This section asks what pressure brings the entropy at 298 K of RbBr (rock salt) to 47.59 J/(K·mol of atoms). A tolerance of 0.30 J/(K·mol of atoms) applies, and the calculations use PBEsol in VASP. No settings other than 0, 1.5, 3 and 4.5 GPa can be run.

A first run at 0 GPa gives 54.09 J/(K·mol of atoms). The opening run, at an outermost setting, returned a value above the target. All remaining candidates lie on one side of it. The search continues with 1.5 GPa, which gives 50.88 J/(K·mol of atoms).

The last two runs define a straight line that meets the target at roughly 3.0 GPa. The setting 3 GPa lies closest to this. It gives 48.88 J/(K·mol of atoms). A straight line through the last two runs reaches the target at about 4.0 GPa. The nearest available setting is 4.5 GPa, which gives 47.47 J/(K·mol of atoms). This meets the target of 47.59 J/(K·mol of atoms) within the tolerance. Four runs were needed in total.

For reference, the runs are listed below. The order follows the sequence of the calculations.

\begin{tabular}{lr}
\hline
pressure (GPa) & entropy at 298 K (J/(K·mol of atoms)) \\
\hline
0 & 54.09 \\
1.5 & 50.88 \\
3 & 48.88 \\
4.5 & 47.47 \\
\hline
\end{tabular}